To find the biaxial strain in the (0001) plane that gives SiGe (P3m1) a volume per atom of 21.59 Å³ (within 0.05 Å³), I ran a series of Tersoff calculations in LAMMPS 22 Jul 2025. The set of settings is fixed at 0, +1, +2 and +3 %, and runs outside that set are not possible.

At 0 % the result is 21.28 Å³.

So far the result is too low, and because stretching a crystal usually gives it more volume, the search moves to +1 %. That run gives 21.61 Å³.

That counts as a match for the target, and the search is finished after two runs.

Interpolated between the calculated points, the setting for exactly 21.59 Å³ is roughly +0.94 %.